We want to know at which pressure the lattice parameter a of LaS (rock salt) comes to 5.796 Å, allowing 0.002 Å either way. PBEsol calculations in GPAW will tell us. The available runs cover 0, 0.5, 1 and 1.5 GPa, and no other settings.

Our first run is at 0 GPa. The result is 5.806 Å. So far the value is too high. Since pressure usually shortens the lattice parameters, the next run uses 1 GPa, which gives 5.785 Å. Fitting a straight line through the last two runs gives about 0.48 GPa for the target. The next run is therefore at 0.5 GPa, the nearest available setting, and gives 5.796 Å. The result is within the tolerance, and the search is finished after three runs.